Question: which of 11 crystals of space group Cm has a transverse speed of sound of 3.1 km/s, within 0.1 km/s? We calculate the transverse speed of sound one candidate at a time, using PET-OMAD-S+D3(BJ) in UPET.

The volume per atom of every candidate is already known from earlier calculations. Here they are.

```
candidate   volume per atom (Å³)
Al5InP6                   20.655
YSc2AlN4                  11.037
AlGaInP3                  21.303
Al6SbAsP4                 21.480
AlGaInAs3                 23.733
Al5GaSb2P4                22.258
Ga4In2AsP5                21.587
AlGaInN3                  12.061
ScAl4InN6                 11.546
AlGaInSb3                 29.551
AlB5P3N3                  11.673
```

Among crystals of space group Cm, a larger volume per atom mostly goes with a lower transverse speed of sound. This comes from earlier results. It helps us pick the next candidate.

We start with YSc2AlN4. The result is 5.2 km/s.

This is too high. So we pick a crystal with a larger volume per atom: AlGaInAs3, at 23.733 Å³. It gives 2.5 km/s.

A linear estimate from the last two points suggests a volume per atom near 20.912 Å³. The closest remaining crystal is Al5InP6, at 20.655 Å³. The result is 3.7 km/s.

The last two results suggest, by a straight line, a volume per atom of about 22.194 Å³. Among those left, Al5GaSb2P4 is nearest with 22.258 Å³. It yields 3.1 km/s.

The result is close enough to the target. So this crystal is the one we wanted.